Which of 11 crystals of space group I-42d that contain arsenic has a lattice parameter a of 5.0989 Å, within 0.0300 Å? We calculate the lattice parameter a for one candidate at a time with r2SCAN in GPAW.

Below, each candidate appears with its known mean atomic mass.

```json
[
  {"candidate": "ZnGeAs2", "mean atomic mass (u)": 71.96},
  {"candidate": "MgGeAs2", "mean atomic mass (u)": 61.69},
  {"candidate": "BeSiAs2", "mean atomic mass (u)": 46.74},
  {"candidate": "BSi2As", "mean atomic mass (u)": 35.48},
  {"candidate": "GaInAs2", "mean atomic mass (u)": 83.60},
  {"candidate": "BeGeAs2", "mean atomic mass (u)": 57.87},
  {"candidate": "SiPbAs2", "mean atomic mass (u)": 96.28},
  {"candidate": "CdPbAs2", "mean atomic mass (u)": 117.36},
  {"candidate": "MgSnAs2", "mean atomic mass (u)": 73.21},
  {"candidate": "CdSnAs2", "mean atomic mass (u)": 95.24},
  {"candidate": "ZnSnAs2", "mean atomic mass (u)": 83.48}
]
```

The search draws on earlier results for crystals of space group I-42d that contain arsenic, which show that a higher mean atomic mass mostly comes with a larger lattice parameter a. First, we calculate BeSiAs2 and obtain 5.3428 Å. Since the value is too high, the next choice is BSi2As, with a lower mean atomic mass of 35.48 u. The calculation returns 5.0895 Å. This meets the target of 5.0989 Å, and the search stops after two runs.